Search for a target longitudinal speed of sound among crystals of space group Fm-3m

To find which of 8 crystals of space group Fm-3m reaches a longitudinal speed of sound of 6.2 km/s to within 0.1 km/s, candidates were calculated in turn using MEAM as implemented in LAMMPS.

The table below lists the candidates together with their mean nearest-neighbour distance, taken from earlier calculations.

```json
[
  {"candidate": "Fe3Ni", "mean nearest-neighbour distance (Å)": 2.4743},
  {"candidate": "CoPt7", "mean nearest-neighbour distance (Å)": 2.7503},
  {"candidate": "CoNi7", "mean nearest-neighbour distance (Å)": 2.4927},
  {"candidate": "MnFeNi6", "mean nearest-neighbour distance (Å)": 2.5168},
  {"candidate": "Co7Ni", "mean nearest-neighbour distance (Å)": 2.4982},
  {"candidate": "Fe3Co", "mean nearest-neighbour distance (Å)": 2.4720},
  {"candidate": "MnFeCo6", "mean nearest-neighbour distance (Å)": 2.5151},
  {"candidate": "Co7Pt", "mean nearest-neighbour distance (Å)": 2.5763}
]
```

For crystals of space group Fm-3m, earlier calculations indicate that the longitudinal speed of sound is mostly lower where the mean nearest-neighbour distance is larger. The search made use of this.

The search begins with CoPt7, which gives 4.2 km/s. Too low a value calls for a smaller mean nearest-neighbour distance, so Fe3Ni, with 2.4743 Å, follows and gives 5.7 km/s. This is too low, so a crystal with a smaller mean nearest-neighbour distance is taken next: Fe3Co, with a mean nearest-neighbour distance of 2.4720 Å. It gives 6.1 km/s. Its result meets the target of 6.2 km/s within the tolerance, which identifies it as the crystal sought.